We want to know at which biaxial strain in its plane the ionisation energy of ZrTiSnSe6 (single layer) comes to 5.627 eV, allowing 0.020 eV either way. PBEsol calculations in the unnamed plane-wave code will tell us. The available runs cover -1.2, 0, +1.2 and +2.4 %, and no other settings.

At 0 %, the first calculation gives 5.579 eV. This value is below the target. With only one point, the direction is not yet clear, so we try -1.2 % next and get 5.464 eV. Going this way made things worse. On the other side, at +1.2 %, the result is 5.688 eV. Between 0 % and +1.2 % there is no other setting to try, and the target of 5.627 eV falls between their results. Neither result is within the tolerance. We report 0 % as the closest, with 5.579 eV, and note that a straight line between the two results crosses 5.627 eV at about +0.5 %.